For AlIn3B2N6 (Cm), we search for the pressure that yields a mean nearest-neighbour distance of 1.7430 Å within 0.0010 Å, running SevenNet-l3i5 calculations in SevenNet 0.13.0. Runs are available at 0, 2.5, 5 and 10 GPa and at no other settings.

The search starts at 0 GPa, where the result is 1.7544 Å. The value so far is too high. Since pressure usually brings the atoms closer together, the search moves to 2.5 GPa, which gives 1.7491 Å. The two most recent runs define a straight line that meets the target at about 5.4 GPa. The run at 5 GPa, the nearest available setting, gives 1.7437 Å. This meets the target of 1.7430 Å within the tolerance, so no further runs are needed.